Using the pressure to bring the volume per atom of Ti3NiSi4 (Pm) to a chosen value

What we set out to find was the pressure that brought the volume per atom of Ti3NiSi4 (Pm) to 13.7 Å³ within 0.1 Å³, using PET-OMat-S calculations in UPET 0.3.1. Only the settings 0, 2.5, 5 and 7.5 GPa are admissible for the calculations.

Our first try was at 0 GPa, which came out at 14.2 Å³.

At this point the value was too high. We knew that pressure lowers the volume per atom, so we moved to 2.5 GPa, which gave 13.9 Å³.

The linear estimate from the last two runs put the target at about 4.2 GPa, so we went to 5 GPa, the nearest available setting. That gave 13.7 Å³.

That fell inside the tolerance, and we were done after three runs.

All of the runs from above are collected in the table below, first to last.

| pressure (GPa) | volume per atom (Å³) |
|---|---|
| 0 | 14.2 |
| 2.5 | 13.9 |
| 5 | 13.7 |